## Finding the pressure that gives AlBAs2 (R3m) a chosen volume per atom

For AlBAs2 (R3m), we look for the pressure that gives a volume per atom of 16.17 Å³, to within 0.10 Å³. Each run is a TPSS calculation in VASP. We can carry out runs at 0, 5, 10, 15 and 20 GPa and at no other settings.

Starting at 20 GPa, we find 15.68 Å³. So far the value is too low. Physics gives a clear hint here: pressure lowers the volume per atom. Following that hint, we move to 15 GPa and obtain 16.23 Å³. This meets the tolerance, and no further runs are needed.